This section determines the shear strain between [001] and [110] at which GaSb (zinc blende) attains a minimum direct gap of 0.71 eV, with a tolerance of 0.01 eV. All runs use mBJ in VASP. The structures used here come from an earlier relaxation with r2SCAN. Only the settings 0, +1.2, +2.4 and +3.6 % can be computed.

The first run, at 0 %, gives 0.82 eV. With the first run at the edge of the range and its value too high, one side of the range is closed. The next run is at +1.2 %. Its value is 0.77 eV. By a linear estimate, the target lies at about +2.6 %. The closest setting we can use is +2.4 %, which gives 0.71 eV. The tolerance is satisfied. The search therefore ends.

For reference, the next table records every run in this section. The rows follow the order in which the runs were made.

```
strain (%)  minimum direct gap (eV)
0                              0.82
1.2                            0.77
2.4                            0.71
```